The goal is the thickness of a film with (10-10) faces at which GaAs (wurtzite) has an ionisation energy of 4.87 eV, to within 0.01 eV. Runs use PBE in the unnamed code. Runs are restricted to 7, 10.5, 14 and 17.5 Å, and no other settings can be requested.

Starting at 7 Å, the result is 4.97 eV. 10.5 Å is tried next and gives 4.90 eV. It was the only direction left, because the first run used an extreme setting and its value was too high. The last step went the right way but not far enough, so the next run is at 14 Å. It gives 4.87 eV. This is within the tolerance, so the search ends.